Identification of a crystal with a target band gap among crystals of space group P1 that contain arsenic

Calculations with HSE06@PBE in GPAW are used to search 9 crystals of space group P1 that contain arsenic for one with a band gap of 1.214 eV, within 0.040 eV. Only one candidate is calculated at a time. The crystal structures had been relaxed with PBE before these calculations were made. Values of mean atomic mass, already available for all candidates, are listed here.

```
candidate	mean atomic mass (u)
AlGa4Sb3AsP	77.71
Al3Ga3AsP5	43.33
Al6GaInB4As12	53.70
Al5SbAsP3	42.45
Ga4In4As3P5	69.86
AlIn5AsP5	69.24
Bi6Sb2AsPCl2O8	90.11
AlGaIn2As2P2	67.27
AlGa3In2As3P3	65.29
```

For crystals of space group P1 that contain arsenic, earlier results indicate that the band gap is mostly smaller where the mean atomic mass is higher. This trend is used in choosing the next candidate.

The first candidate is AlGa3In2As3P3, and its band gap is found to be 1.435 eV. Since the result exceeds the target, the next candidate should have a higher mean atomic mass. Ga4In4As3P5 is chosen (69.86 u), and 0.974 eV is obtained. From a linear estimate based on the last two results, the target should be met at a mean atomic mass near 67.48 u. The closest candidate left is AlGaIn2As2P2, with 67.27 u, for which 1.211 eV is obtained. This crystal is therefore the one sought, and the search is ended.